The task is to find the pressure that brings the volume per atom of MgZnO2 (P-4m2) to 11.6 Å³, within 0.1 Å³. Calculations with rigid-ion Morse in LAMMPS answer it. We restrict the search to 0, 4, 8 and 12 GPa, since the setup allows runs at these settings only.

The first result is 11.9 Å³, at 0 GPa.

The current value is too high, and pressure lowers the volume per atom. The next run therefore uses 4 GPa and returns 11.6 Å³. The value is close enough to 11.6 Å³, so no further runs follow.